Sought is the pressure that brings the lattice parameter a of WMoO6 (P4/mmm) to 3.8001 Å, to within 0.0020 Å, as calculated with PET-OMAD-S in UPET. Runs can be done only at 0, 2.5, 5 and 7.5 GPa.

To begin, 5 GPa is tried, giving 3.7722 Å. Here the value is too low. It is known that pressure usually shortens the lattice parameters, so 0 GPa is chosen next. The run gives 3.7989 Å. That result is close enough to the target of 3.8001 Å, and the search stops after two runs.